We want to find the biaxial strain in the (110) plane that brings the mean nearest-neighbour distance of Cu2Ir (I4/mmm) to 2.5819 Å, give or take 0.0020 Å, using CHGNet 0.3.0 in the chgnet package. Runs can be done at -1.5, -1, -0.5 and 0 %, but not at any setting in between or beyond.

We start at 0 % and get 2.6093 Å. The current result is too high. Given that stretching a crystal usually moves its atoms apart, the setting -1 % is the sensible next step, and it yields 2.5831 Å. That is close enough to the target of 2.5819 Å, so the search ends after two runs.